Search over biaxial strain in the (0001) plane for a chosen density in ScGaIn2O6 (R3)

This section records a search for the biaxial strain in the (0001) plane that brings the density of ScGaIn2O6 (R3) to 6.112 g/cm³, with a tolerance of 0.010 g/cm³. All runs use PBE in VASP. Calculations are available only at the following settings: -3.6, -2.4, -1.2 and 0 %.

A first calculation at 0 % gives 6.029 g/cm³.

As the result to date is too low, and because stretching a crystal usually lowers its density, the search moves to -1.2 %. This gives 6.109 g/cm³. The result agrees with the target of 6.112 g/cm³ within the tolerance, so the search stops here.